The aim is to find the biaxial strain in the (0001) plane at which ReSnSe2S2 (P3m1) has a volume per atom of 21.986 Å³, to within 0.020 Å³. Each trial setting is calculated with rev-vdW-DF2 using CP2K. Runs are available at 0, +0.5, +1 and +1.5 % and at no other settings.

A first calculation at 0 % returns 21.854 Å³. The value obtained so far is too low. Since stretching a crystal usually gives it more volume, the next run uses +1 %, which gives 22.115 Å³.

A straight line through the last two runs reaches the target at about +0.51 %. The nearest available setting is +0.5 %, which gives 21.983 Å³. That is within the tolerance, and the search stops here, after three runs in total.